Task: find which of 12 crystals that contain hydrogen has a volume per atom of 16.50 Å³, within 0.40 Å³. The volume per atom is calculated for one candidate at a time, with PBE in VASP. The mean atomic mass of each candidate is already known:

```
candidate         mean atomic mass (u)
GaH (I4/mmm)                      35.4
OsH (WC type)                     95.6
CdH (NiAs type)                   56.7
BeHF (P4/nmm)                      9.7
MoH4 (Im-3m)                      20.0
RhH2 (rutile)                     35.0
Tl8H (P-6m2)                     181.8
TmOsH (P6/mmm)                   120.1
TmOsH (P4/nmm)                   120.1
TiH5 (P-62m)                       8.8
CaH (P6_3/mmc)                    20.5
Hf2H (CdI2 type)                 119.3
```

Earlier results for crystals that contain hydrogen show that a higher mean atomic mass mostly goes with a larger volume per atom. This guides the choice.

First candidate: BeHF. Its volume per atom is 7.33 Å³. Too low. We choose OsH, with a higher mean atomic mass of 95.6 u. It gives 8.97 Å³. Too low, so we look for a higher mean atomic mass. Tl8H has 181.8 u. It gives 29.10 Å³. Above target. Next candidate: Hf2H, whose mean atomic mass is lower at 119.3 u. Result: 15.46 Å³. Too low. Next is a crystal with a higher mean atomic mass: TmOsH (P6/mmm), at 120.1 u. It gives 16.36 Å³. At 16.36 Å³, TmOsH (P6/mmm) is close enough to 16.50 Å³. The search ends after five runs.